Among 13 films that contain oxygen, one with an electron affinity of 3.00 eV, within 0.10 eV, was searched for by calculating candidates one by one with PBEsol in Quantum ESPRESSO 7.5.

For each candidate, the table below lists the mean nearest-neighbour distance from earlier calculations.

```
candidate,crystal structure,film,mean nearest-neighbour distance (Å)
Li2TaNbO6(11-20),R-3,10.3 Å,1.89
MgO(10-10),wurtzite,8.6 Å,1.92
LaGaO3(100),Pnma,11.0 Å,2.03
HfTiO4(100),C2/m,5.1 Å,1.94
Bi2O3(010),P2_1/c,12.1 Å,2.14
InCu3O2(0001),R-3m,6.5 Å,1.92
YCrO3(001),Pnma,7.8 Å,1.99
BaBiBrO2(100),I4mm,6.1 Å,2.42
KY2AgO4(010),C2/m,8.6 Å,2.18
LiMnPO4(100),I-4,9.7 Å,1.66
Al2SiGeO7(010),Cm,7.9 Å,1.72
GaInO3(10-11),R-3,8.6 Å,1.92
CsNa3O2(100),C2/m,6.7 Å,2.38
```

In earlier results for films that contain oxygen, those with a larger mean nearest-neighbour distance were mostly found to have a smaller electron affinity, and the candidates were selected accordingly. The first candidate, LaGaO3(100), gives an electron affinity of 3.30 eV. With the value above the target, we turned to Bi2O3(010), whose mean nearest-neighbour distance is larger at 2.14 Å, giving 2.98 eV. Accordingly, this is the crystal being sought, found after two runs.